The task is to find, among 8 crystals that contain indium, the one with a maximum atomic spin moment of 2.274 μB within 0.100 μB. Calculations with LDA in CP2K treat the candidates one by one. Before these calculations, a relaxation with PBEsol fixed the crystal structures.

Earlier calculations give the density of states near the Fermi level of each candidate, as the following table lists.

```
candidate,DOS within 0.2 eV of the Fermi level (states/eV per atom)
Mn3InO6 (R3),0.313
In2Co3Ni3C2 (P-4m2),0.788
GaIn2FeTe6 (P-6m2),0.871
MnInO3 (P6_3/mmc),0.183
V2In3As3 (R32),0.527
TiIn2CoN4 (P-6m2),0.302
ScMn2InO6 (P-3m1),0.149
TiIn3O6 (R3),0.334
```

For crystals that contain indium, earlier results link a higher density of states near the Fermi level to a smaller maximum atomic spin moment in most cases. The choice of the next candidate follows this trend.

Starting with GaIn2FeTe6, the search obtains 0.000 μB. The value is too low, so V2In3As3, with a lower density of states near the Fermi level of 0.527 states/eV per atom, comes next and gives 2.316 μB. With this match, the search concludes after two runs.